The search covers 12 crystals that contain aluminium and seeks a band gap of 2.45 eV, within 0.10 eV. The band gap of each candidate is calculated separately with PBE in Quantum ESPRESSO 7.5. The volume per atom of the candidates, as obtained in earlier calculations, is summarised in the following table.

```
candidate	structure	volume per atom (Å³)
Al2InP3	Cmc2_1	22.5
HfAl2PbO6	Imm2	10.9
AlB3N4	P3m1	7.1
LuAl2BiO6	Fm-3m	10.4
TaAl2Ru3	P4/mmm	14.4
Al3Ag	Cmmm	16.8
LaAl2BiO6	P4_2/mcm	11.1
AlCuO2	P4mm	10.9
ZnAlInO4	R3m	11.6
Zn2Al5	C2/m	16.2
CsSrAl7Ge	P4mm	23.6
LaAl2BiO6	R32	11.1
```

Within crystals that contain aluminium, earlier results link a larger volume per atom to a smaller value of band gap in most cases. The candidates are chosen accordingly. Starting with ZnAlInO4, the band gap is found to be 1.79 eV. This result is too low, so the next candidate has a smaller volume per atom: LuAl2BiO6, with 10.4 Å³. It gives 2.40 eV. This crystal fulfils the condition, which concludes the search.